Searching crystals of space group R-3 for a chosen Young's modulus

Which of 16 crystals of space group R-3 has a Young's modulus of 158.7 GPa, within 5.0 GPa? We calculate the Young's modulus for one candidate at a time, with MACE-MPA-0 in MACE.

Below is the volume per atom of each candidate, as found in earlier calculations.

| candidate | volume per atom (Å³) |
|---|---|
| ScAlBi2O6 | 12.761 |
| MgTiB2O6 | 9.445 |
| AlIn3O6 | 12.057 |
| MgZrO3 | 12.077 |
| La4ZrSi2O12 | 12.012 |
| LaYAl2O6 | 10.795 |
| BaTiAl2O6 | 13.965 |
| TaV6N7 | 8.934 |
| TaNbAg2O6 | 12.558 |
| Mg3FeS8 | 17.692 |
| Nd2AlGaO6 | 11.340 |
| LaMg2SbO6 | 13.235 |
| Li2NbOsN6 | 12.297 |
| La4AlGa3O12 | 11.890 |
| Li2NbOsO6 | 10.826 |
| InAgGe2O6 | 14.233 |

We choose the next candidate with a rule from earlier results. For crystals of space group R-3, the Young's modulus is mostly lower when the volume per atom is larger.

First we calculate Nd2AlGaO6. Its Young's modulus is 234.4 GPa. This lies above the target. So we move to a larger volume per atom. BaTiAl2O6 has 13.965 Å³ and gives 114.0 GPa. Linear estimate puts the volume per atom at about 12.990 Å³, so ScAlBi2O6 (12.761 Å³) is next. It gives 160.6 GPa. The result is close enough to 158.7 GPa, and the search stops here.